**Selecting a crystal from crystals of three elements by its Debye temperature**

The aim of this numerical experiment is to find, among 12 crystals of three elements, one whose Debye temperature is 559.18 K within 20.00 K. The Debye temperature is calculated with SevenNet-l3i5+D3(BJ) in SevenNet, one candidate at a time. The table below gives, for each candidate, the volume per atom obtained in earlier calculations.

<table>
<tr><th>candidate</th><th>structure</th><th>volume per atom (Å³)</th></tr>
<tr><td>ScInO3</td><td>R3m</td><td>13.0</td></tr>
<tr><td>SiCO4</td><td>C222_1</td><td>10.4</td></tr>
<tr><td>LuYO3</td><td>P3m1</td><td>13.0</td></tr>
<tr><td>HfGeO4</td><td>P2/c</td><td>12.2</td></tr>
<tr><td>YInN2</td><td>C2/m</td><td>13.6</td></tr>
<tr><td>NbRhSi</td><td>half-Heusler</td><td>16.6</td></tr>
<tr><td>Ga3SbO6</td><td>R3</td><td>11.0</td></tr>
<tr><td>AlInO3</td><td>R32</td><td>10.7</td></tr>
<tr><td>ZrSi5N8</td><td>R-3m</td><td>9.2</td></tr>
<tr><td>AlIn3Sb4</td><td>Cm</td><td>33.5</td></tr>
<tr><td>GaIn5Sb6</td><td>Cm</td><td>34.0</td></tr>
<tr><td>YPtSb</td><td>half-Heusler</td><td>23.4</td></tr>
</table>

Among crystals of three elements, a larger volume per atom has in earlier results mostly gone together with a lower Debye temperature. The search uses this to decide which candidate to try.

For LuYO3, with which the search opens, the result is 331.52 K. The result is below the target, so we continue with ZrSi5N8, a candidate with a smaller volume per atom (9.2 Å³), and obtain 981.41 K. By a straight line through the last two results, the target lies near a volume per atom of 11.7 Å³. HfGeO4 comes closest among the rest (12.2 Å³) and gives 394.65 K. The straight line through the last two results hits the target near 11.4 Å³ in volume per atom. Of the crystals left, Ga3SbO6 is nearest, with 11.0 Å³. It comes out at 460.41 K. Since the result lies below the target, we turn to a crystal with a smaller volume per atom, namely SiCO4 at 10.4 Å³. It gives 683.07 K. The result is above the target, so we continue with AlInO3, a candidate with a larger volume per atom (10.7 Å³), and obtain 581.67 K. The search ends here without a match. Judging from the results so far and the rule that guided the selection, the sought crystal should have a volume per atom between 10.7 Å³ and 11.0 Å³, yet none of the untried candidates falls within that interval. The closest result was that of AlInO3, with 581.67 K.